Finding a prescribed volume per atom within crystals that contain vanadium

Among 10 crystals that contain vanadium, we seek one with a volume per atom of 10.297 Å³ (within 0.200 Å³). Candidates are calculated singly, with optB88-vdW in VASP, until one meets this.

The candidates, with their known mean atomic mass, are listed in the following table.

| candidate | structure | mean atomic mass (u) |
|---|---|---|
| VW2Si3Ge3 | I4mm | 80.09 |
| V3Mo5 | Im-3m | 79.07 |
| ScV2BrN2 | P-6m2 | 42.46 |
| V2NiSi6 | Immm | 36.57 |
| VAlNi2 | Heusler | 48.83 |
| Ti7VC4 | R3m | 36.17 |
| ZrVC2 | R-3m | 41.55 |
| V2CN | P-6m2 | 31.98 |
| TaVW2 | Pmmm | 149.89 |
| ZrV2C | Cmcm | 51.28 |

Earlier results for crystals that contain vanadium show that those with a higher mean atomic mass mostly have a larger volume per atom. This guides the choice of the next candidate. The search begins with ScV2BrN2, for which the calculation gives 13.174 Å³. The result is above the target. We therefore move to a lower mean atomic mass and take V2CN (31.98 u), which gives 10.356 Å³. This crystal is therefore the one we were looking for, and no further candidates need checking.